The aim is to find the share of Se replaced by Te at which ZnSe (zinc blende) has a maximum zone-centre vibration frequency of 214 cm⁻¹, within 2 cm⁻¹. Each run is a PBEsol calculation in VASP. Runs are possible at 0, 25, 50, 75 and 100 % only.

Starting at 75 % gives 190 cm⁻¹. This is under the target. A second point is needed to see which way to move, so the next run is at 100 %: 184 cm⁻¹. That moved away from the target. The next run is on the other side, at 50 %, and gives 196 cm⁻¹.

The last step went in the right direction but not far enough. The next run, at 25 %, goes further and gives 205 cm⁻¹. Not yet far enough. The search continues to 0 %, where the result is 215 cm⁻¹. This is within the tolerance, and the search ends after five runs. An interpolation between the runs gives about 2.5 % for exactly 214 cm⁻¹.

All runs from the text above, in order of execution, are collected in the table below.

```
share replaced (%)	max. vibration at Γ (cm⁻¹)
75	190
100	184
50	196
25	205
0	215
```